## Finding the biaxial strain in the (0001) plane that gives Mg5Hg3Se4S4 (R3m) the volume per atom we want

We now use UPET and PET-OMAD-S to find out at what biaxial strain in the (0001) plane the volume per atom of Mg5Hg3Se4S4 (R3m) comes to 25.664 Å³, allowing a tolerance of 0.080 Å³. Only the following settings are available for the runs: -3, -1.5, 0, +1.5 and +3 %.

A first run at 0 % returns 25.305 Å³.
So far the value is too low. Since stretching a crystal usually gives it more volume, the next setting to try is +3 %, which gives 26.139 Å³.
Using a linear estimate based on the last two runs, the target should lie at about +1.3 %. We try +1.5 %, the nearest available setting, which gives 25.720 Å³.
This is near enough to 25.664 Å³, so we stop after three runs.